**Finding the biaxial strain in the (001) plane that gives CdGeAs2 (I-42d) a chosen density**

For CdGeAs2 (I-42d), what biaxial strain in the (001) plane gives a density of 5.75 g/cm³ within 0.01 g/cm³? Calculations with LDA, done in CP2K 2026.2, will tell us. The available settings are -0.75, 0, +0.75 and +1.5 %. Any answer therefore has to be one of these values.

To start, we try 0 %, which gives 5.71 g/cm³. The result so far is too low. Since stretching a crystal usually lowers its density, the next setting should lie on the side that corrects this, so we ran -0.75 %, which gave 5.75 g/cm³. This meets the target within the tolerance, and the search stops here. All together, two runs were made.